Goal: find the biaxial strain in the (11-20) plane at which the density of Y2Sc2InN5 (R3m) equals 6.001 g/cm³ to within 0.020 g/cm³. Method: PET-OMat-S calculations in UPET. Only the following settings can be used in a run: -4.5, -3, -1.5 and 0 %.

Run 1 is at 0 % and gives 5.745 g/cm³.
The next run uses -1.5 % and gives 5.872 g/cm³. This choice follows from two facts: the value so far is too low, and stretching a crystal usually lowers its density.
The linear estimate from the last two runs is about -3.0 %. At -3 %, the nearest available setting, the result is 5.999 g/cm³.
The result meets the target of 6.001 g/cm³ within the tolerance. The search stops here.